Looking through crystals of three elements for a given maximum atomic spin moment

Out of 12 crystals of three elements, we look for one with a maximum atomic spin moment of 4.47 μB, within 0.20 μB, and compute the maximum atomic spin moment one candidate at a time with PBE+U in VASP.

Earlier calculations tell us the volume per atom of all the candidates. Let us write them down.

| candidate | structure | volume per atom (Å³) |
|---|---|---|
| V2WO6 | P4_2/mnm | 11.26 |
| Eu2In2O5 | Pbam | 15.92 |
| V7AgO12 | C2/m | 10.75 |
| Li11Gd2Pb5 | P-3m1 | 22.05 |
| CoNi11O16 | P-4m2 | 10.09 |
| Cd7NiO8 | Cm | 16.35 |
| EuNi5As3 | Cmcm | 15.13 |
| MnAg5F8 | P-1 | 16.47 |
| Li3VO3 | Fmm2 | 10.57 |
| Eu2RhSi3 | P6/mmm | 22.05 |
| Gd6Tl23B | Fm-3m | 30.53 |
| GdRuGe | Pnma | 19.34 |

If we look at earlier results for crystals of three elements, a larger volume per atom mostly comes with a larger maximum atomic spin moment. We choose the next candidate with that in mind.

1. We begin with Cd7NiO8 and get 1.81 μB.
2. Too low. We move to a larger volume per atom and take Li11Gd2Pb5, whose volume per atom is 22.05 Å³. It gives 6.99 μB.
3. A straight line through the last two results puts the target at a volume per atom of about 19.28 Å³. Of the crystals left, GdRuGe comes nearest, at 19.34 Å³, and gives 6.94 μB.
4. The result is above the target, so we go for a smaller volume per atom. With MnAg5F8, at 16.47 Å³, we get 3.88 μB.

The target is 4.47 μB, and the results plus the guiding rule place the wanted volume per atom somewhere between 16.47 Å³ and 19.34 Å³. When we check the candidates we have not run yet, none of them has a volume per atom in that band. The search therefore ends here, with MnAg5F8 closest at 3.88 μB.